# Screening crystals that contain sulfur for a chosen minimum direct gap

We are looking among 12 crystals that contain sulfur for one with a minimum direct gap of 1.26 eV, give or take 0.06 eV. Each candidate is calculated separately with r2SCAN in VASP. We used structures already relaxed with PBEsol and did not relax them again.

The mean atomic mass of each candidate is already known and listed here.

\begin{tabular}{lr}
\hline
candidate & mean atomic mass (u) \\
\hline
ZnPbSeS (R3m) & 96 \\
MgZn2BeS4 (R3m) & 37 \\
Pb3SeS2 (P31m) & 127 \\
Zn3HgS4 (Pm) & 66 \\
MgCdS2 (P4/mmm) & 50 \\
YAgSO (R3m) & 61 \\
Bi4Te3S3 (Cm) & 131 \\
AlAgS2 (I-42d) & 50 \\
MgPb2SeS2 (P3m1) & 97 \\
Sr2MgB2S6 (C2/m) & 38 \\
Na5LiS6 (Amm2) & 26 \\
Zn3CdHgS5 (R3m) & 67 \\
\hline
\end{tabular}

Among crystals that contain sulfur, a higher mean atomic mass has mostly gone with a smaller minimum direct gap in earlier results. That guides which candidate we try.

First up is AlAgS2, which gives 2.48 eV. Too high, which points to a higher mean atomic mass. MgPb2SeS2, at 97 u, gives 1.03 eV. From the last two results, a straight line gives a mean atomic mass of about 90 u. Closest among the rest is ZnPbSeS at 96 u, which gives 1.05 eV. The result falls short, so we pick Zn3CdHgS5, whose mean atomic mass is lower at 67 u. We get 1.23 eV. The search stops with this crystal, since it is the one we were looking for.